Which of the point defects in crystals that contain mercury has the change in volume per atom I am after

Using HSE06 in the unnamed code, I compute the change in volume per atom of one candidate after another among 13 point defects in crystals that contain mercury until one is at 1.2 % to within 0.2 %.

The distance to the site's neighbours for every candidate is known from previous runs. Here they are:

```json
[
  {"candidate": "Ag2HgSiS4", "crystal structure": "I-42m", "defect": "Ga-doped, cell of 32 atoms", "mean distance to neighbours (Å)": 2.506},
  {"candidate": "InHgPSe", "crystal structure": "R3m", "defect": "14.3% Ga", "mean distance to neighbours (Å)": 2.422},
  {"candidate": "ZnHgSn2Sb4", "crystal structure": "I-4", "defect": "In-doped, cell of 32 atoms", "mean distance to neighbours (Å)": 2.820},
  {"candidate": "MgHg3Te4", "crystal structure": "I-42m", "defect": "P-doped, cell of 32 atoms", "mean distance to neighbours (Å)": 2.490},
  {"candidate": "HgSe", "crystal structure": "zinc blende", "defect": "In-doped, cell of 32 atoms", "mean distance to neighbours (Å)": 2.637},
  {"candidate": "Mg2Zn2HgSe5", "crystal structure": "I-4m2", "defect": "I-doped, cell of 50 atoms", "mean distance to neighbours (Å)": 2.935},
  {"candidate": "Ag2HgSiSe2S2", "crystal structure": "C2", "defect": "O-doped, cell of 32 atoms", "mean distance to neighbours (Å)": 1.584},
  {"candidate": "MgHgTe2", "crystal structure": "I-42d", "defect": "25% Ag", "mean distance to neighbours (Å)": 2.773},
  {"candidate": "HgS", "crystal structure": "zinc blende", "defect": "Pb-doped, cell of 32 atoms", "mean distance to neighbours (Å)": 2.810},
  {"candidate": "Hg2SiGeP4", "crystal structure": "I-4", "defect": "Te-doped, cell of 40 atoms", "mean distance to neighbours (Å)": 2.762},
  {"candidate": "CuAgHgGeTe4", "crystal structure": "I-4", "defect": "In-doped, cell of 32 atoms", "mean distance to neighbours (Å)": 2.783},
  {"candidate": "MgHgS2", "crystal structure": "Cm", "defect": "Ag-doped, cell of 32 atoms", "mean distance to neighbours (Å)": 2.518},
  {"candidate": "Cu2HgGeS4", "crystal structure": "Pmn2_1", "defect": "Cd-doped, cell of 32 atoms", "mean distance to neighbours (Å)": 2.552}
]
```

From what I have seen before for point defects in crystals that contain mercury, the distance to the site's neighbours and the change in volume per atom tend to rise together. I pick candidates on that basis.

For Te-doped Hg2SiGeP4, the first candidate, the result is 2.7 %. The result is above the target, so I picked InHgPSe with 14.3% Ga, with a smaller distance to the site's neighbours of 2.422 Å. Result: -1.8 %. By a straight line through the last two points, the target lies at a distance to the site's neighbours of about 2.649 Å. Of the candidates left, In-doped HgSe is closest with 2.637 Å. It gives 1.2 %. This is within tolerance, so the search ends here after three runs.